Calculations with PBE in CP2K 2026.2 were used to find at which biaxial strain in the (100) plane the density of LuNbSi2O8 (I-4m2) came to 5.314 g/cm³, within 0.010 g/cm³. Only 0, +1.2, +2.4 and +3.6 % were available as settings for the runs.

At 0 %, the first result was 5.614 g/cm³. At this point the result was too high. It is known that stretching a crystal usually lowers its density, so the search moved to +1.2 %. This gave 5.513 g/cm³. A linear estimate from the last two runs put the target at about +3.6 %, so the next run was at +3.6 %, the closest setting available. It gave 5.321 g/cm³. Since this lay within the tolerance, the search was complete.